This entry searches for the biaxial strain in the (001) plane at which the density of states near the Fermi level of TiWO4 (I-4m2) is 0.326 states/eV per atom, allowing 0.006 states/eV per atom. LDA calculations in GPAW 26.7.0 supply the values. The setup allows runs at -1.5, 0, +1.5 and +3 %, with no settings in between or beyond these.

Starting at 0 %, the calculation gives 0.289 states/eV per atom.

The result lies below the target, and the direction is not yet known. A run at +1.5 % gives 0.330 states/eV per atom.

That is close enough to the target of 0.326 states/eV per atom, and the search stops after two runs.

To reach exactly 0.326 states/eV per atom, the interpolation between runs suggests about +1.35 %.